Which of the films that contain titanium has the wanted density of states near the Fermi level

Goal: among 12 films that contain titanium, one with a density of states near the Fermi level of 1.16 states/eV per atom, within 0.05 states/eV per atom. The density of states near the Fermi level is calculated per candidate with PBEsol in GPAW.

Earlier calculations give the mean nearest-neighbour distance for every candidate. These values are collected in the following table.

| candidate | crystal structure | film | mean nearest-neighbour distance (Å) |
|---|---|---|---|
| TiMoC2(11-20) | R-3m | 6.1 Å | 2.05 |
| LiTiFePt(110) | F-43m | 8.3 Å | 2.49 |
| TiTaSi2(11-20) | P-6m2 | 8.7 Å | 2.56 |
| TiNbGe2(100) | Cmmm | 5.4 Å | 2.62 |
| TiCuRu2(110) | P4/mmm | 6.5 Å | 2.52 |
| HfTiC2(110) | P4/mmm | 8.9 Å | 2.17 |
| Ti2HgSn(110) | Pmmm | 7.3 Å | 2.84 |
| Ti2Cu(100) | I4/mmm | 4.3 Å | 2.59 |
| LiTiS2(10-10) | P-3m1 | 8.8 Å | 2.40 |
| ZrTiSi2(010) | Pmc2_1 | 15.4 Å | 2.51 |
| TiSi(001) | Pnma | 5.0 Å | 2.46 |
| HfTi3(0001) | P6_3/mmc | 7.0 Å | 2.81 |

The search is guided by earlier results for films that contain titanium: where the mean nearest-neighbour distance is larger, the density of states near the Fermi level is mostly higher too. For Ti2Cu(100), the first candidate, the calculation gives 1.57 states/eV per atom. This is too high, so the next candidate has a smaller mean nearest-neighbour distance: LiTiS2(10-10), with 2.40 Å. It gives 0.44 states/eV per atom. Drawing a straight line through the last two results gives a mean nearest-neighbour distance of about 2.52 Å for the target. Next, then, is TiCuRu2(110) (2.52 Å), with 1.16 states/eV per atom. This crystal is the one that was looked for, and the search ends.